**Identification among films with (100) faces that contain phosphorus of a crystal with a given ionisation energy**

The aim is to identify, among 11 films with (100) faces that contain phosphorus, one whose ionisation energy equals 5.36 eV within 0.10 eV. Each candidate is calculated separately in VASP 6.6.1 using HSE06. Relaxation of the crystal structures had been carried out beforehand with PBEsol.

The table below shows the band gap of each candidate, as obtained in earlier calculations.

```
candidate         crystal structure                    film  band gap (eV)
Al6AsP4N(100)                     –   8 Å, N at the surface           2.10
GaPO4(100)                      I-4                   7.4 Å           5.02
La2Zn2SbPO2(100)                  –   8 Å, P at the surface           1.41
Ga5Sb3AsP(100)                    –   8 Å, P at the surface           1.42
Al2Ga2InP5(100)               I-4m2                   7.8 Å           1.80
Ca4P2O(100)                  I4/mmm                   4.5 Å           1.55
ThZrAg2P2O2(100)                  –  8 Å, Zr at the surface           0.67
GaIn4As4P(100)                I-4m2                   6.3 Å           0.88
In3As2P(100)                   Imm2                   8.5 Å           1.71
Ga2PN(100)                   Pmn2_1                   7.0 Å           2.95
Al3As2P(100)                  I-4m2                   9.9 Å           1.43
```

Previous results for films with (100) faces that contain phosphorus suggest that the ionisation energy is mostly higher when the band gap is larger, and the candidates are chosen accordingly.

The initial calculation, for Al6AsP4N(100), returns 5.77 eV. Too high, so Al2Ga2InP5(100) is tried next, with a smaller band gap of 1.80 eV. Its result is 5.79 eV. Contrary to expectation, Al2Ga2InP5(100) gives a value further from the target. The band gap is evidently not the only factor, and the search proceeds. With the value too high, Ca4P2O(100) is chosen next for its smaller band gap of 1.55 eV. The calculation returns 3.35 eV. This lies below the target. With its larger band gap of 1.71 eV, In3As2P(100) is calculated next and gives 5.40 eV. This is close enough to the target of 5.36 eV, and the search concludes with this crystal after four runs.